### Search among crystals of space group C2/m for a set minimum direct gap

We search 8 crystals of space group C2/m for a minimum direct gap of 0.679 eV, allowing 0.070 eV. The minimum direct gap of each candidate is computed separately with PBE in Quantum ESPRESSO 7.5. All crystals entered the calculations in structures previously relaxed with PBE+D3(BJ).

The known mean atomic mass of all candidates is listed in the following table.

```
candidate  mean atomic mass (u)
Hf2TiS6                      66
CuAsCl4                      47
InS                          73
CuBiCl4                      69
CuSbCl4                      55
LiBiBr4                      89
InSe                         97
LiBiI4                      121
```

In earlier results for crystals of space group C2/m, the mean atomic mass and the minimum direct gap mostly rose together, with a higher mean atomic mass matching a larger minimum direct gap. This informs which candidate comes next.

Starting with CuAsCl4, we obtain 0.343 eV. This is too low, so the next candidate has a higher mean atomic mass: CuSbCl4, with 55 u. It gives 0.631 eV. With this, the crystal that was looked for is found.